We want to know at which strain along [110] under uniaxial stress the volume per atom of Ba2TiMoO6 (P4/mmm) comes to 12.729 Å³, give or take 0.010 Å³. The calculations were done with PET-MAD-S 1.6 in UPET. Keep in mind that we can run it at -3.6, -2.4, -1.2 and 0 %, and at no other setting.

At -2.4 %, the first calculation gave 12.807 Å³. Up to now the value is too high. It is known that stretching a crystal usually gives it more volume. Following that, the search moves on to -3.6 %, where the result is 12.735 Å³. That meets the target within the tolerance, so there was no need to go further. In all, the search used two runs.